Calculations with r2SCAN, carried out in the unnamed plane-wave code for one candidate after another, are used to find which of 9 crystals of three elements has a maximum zone-centre phonon frequency without LO shift of 785 cm⁻¹ within 20 cm⁻¹. Values of the mean nearest-neighbour distance, known from earlier calculations, are available for all candidates and are gathered below.

```
candidate  structure  mean nearest-neighbour distance (Å)
Sc3TiN4        Pm-3m                                2.212
LiZnGe        P6_3mc                                2.582
NaTe2O6        Fd-3m                                2.101
Al2In3P5       I-4m2                                2.467
ZrHf3O8        P-42m                                2.059
Ga4SbP3           Cm                                2.387
SiSn3O8         Cmmm                                1.904
WSi3C4          P3m1                                1.903
TiTaRu2       P4/mmm                                2.679
```

Within crystals of three elements, earlier results show the maximum zone-centre phonon frequency without LO shift mostly falling as the mean nearest-neighbour distance rises, so that a larger mean nearest-neighbour distance points to a lower maximum zone-centre phonon frequency without LO shift. This guides the selection.

The first candidate is Sc3TiN4, whose maximum zone-centre phonon frequency without LO shift comes out at 578 cm⁻¹. Below the target as it is, this result calls for a crystal with a smaller mean nearest-neighbour distance. The choice falls on WSi3C4, with 1.903 Å, which gives 843 cm⁻¹. Fitting a straight line to the last two results gives about 1.971 Å as the mean nearest-neighbour distance for the target. With 1.904 Å, SiSn3O8 is the nearest candidate left, and it comes out at 812 cm⁻¹. With the last value too high, ZrHf3O8 is taken next, as its mean nearest-neighbour distance (2.059 Å) is larger. The calculation yields 729 cm⁻¹. In this case the search yields no crystal that meets the requirement. According to the calculations and the rule that directed the choice of candidates, the mean nearest-neighbour distance sought lies between 1.904 Å and 2.059 Å. None of the untried crystals has a value there. The closest of the results, 812 cm⁻¹, was obtained for SiSn3O8 in the course of four runs.